**Which pressure yields the wanted minimum direct gap in Ca4SbBr2N (I-4m2)**

At what pressure does the minimum direct gap of Ca4SbBr2N (I-4m2) reach 1.256 eV, within 0.008 eV? Calculations with PBEsol in VASP 6.6.1 answer this. The available settings are 0, 1, 2, 3 and 4 GPa. No others can be computed.

A first calculation at 0 GPa gives 1.427 eV. The value from the first run is too high. That run used an extreme setting, so every remaining setting lies on one side. We try 1 GPa next and get 1.385 eV. By a linear estimate, the target lies at about 4.1 GPa. The closest available setting is 4 GPa, and it gives 1.261 eV. That is within the tolerance, so no further run is needed. Total: three runs.